# Finding the biaxial strain in the (010) plane that gives Ir2RuWO8 (Cmmm) the wanted density

At which biaxial strain in the (010) plane does Ir2RuWO8 (Cmmm) have a density of 9.81 g/cm³? We accept a deviation of 0.01 g/cm³. The calculations use PBE in SIESTA. You can run the calculation at -1, -0.5, 0, +0.5 and +1 %, but at no other setting.

The search starts at 0 %, with a result of 9.97 g/cm³.

The value so far is too high. Since stretching a crystal usually lowers its density, we move to +0.5 %. It gives 9.88 g/cm³.

A linear estimate from the last two runs gives about +0.89 %. The nearest setting available is +1 %. There we get 9.81 g/cm³.

This is close enough to 9.81 g/cm³. We stop after three runs.